Target: band gap of PtSeS (single layer) equal to 1.451 eV ± 0.006 eV, varying the biaxial strain in its plane. Method: PBE, run in FLEUR MaX-R8.1. Crystal structures were relaxed beforehand with PBEsol. The set of permitted settings is restricted to -0.8, 0, +0.8 and +1.6 %.

A first calculation at 0 % returns 1.560 eV. The value exceeds the target, and the direction of the dependence is not yet known. A second run at +1.6 % gives 1.454 eV. The tolerance is met, and no further runs are needed. The search took two runs.